SiGe2 (I-4m2): finding the biaxial strain in the (001) plane that gives the wanted maximum zone-centre phonon frequency without LO shift

The task: find the biaxial strain in the (001) plane at which SiGe2 (I-4m2) has a maximum zone-centre phonon frequency without LO shift of 442.37 cm⁻¹, within 0.40 cm⁻¹. We use Tersoff in LAMMPS 22 Jul 2025 for each run. Only a fixed set of settings can be run: -1, 0, +1 and +2 %.

First run: at +1 %, we get 437.81 cm⁻¹. This is below the target. One point alone shows no direction, so we add a run at +2 %. It gives 433.89 cm⁻¹.

The linear estimate from the last two runs is about -0.2 %. The nearest setting is 0 %. There we get 440.71 cm⁻¹. We moved in the right direction but fell short. So we go on to -1 %. It gives 442.57 cm⁻¹. The search ends here, after four runs, since this result meets the target within the tolerance.